The goal is a mean nearest-neighbour distance of 2.1159 Å for Li2Mg2CO (R3m), with a tolerance of 0.0020 Å, and the setting we vary is the pressure. Each run is a PBEsol calculation in VASP 6.6.1. We can only run the calculation at a fixed set of settings, namely 0, 1.5, 3, 4.5 and 6 GPa.

At 0 GPa, the first calculation comes out at 2.1496 Å. The current value is too high. It is known that pressure usually brings the atoms closer together. Following that, the next setting is 3 GPa, with a result of 2.1271 Å.

Using a straight line through the two latest runs, we'd expect the target at about 4.5 GPa. We run the nearest setting, 4.5 GPa, and get 2.1167 Å. This result is within the tolerance, which ends the search.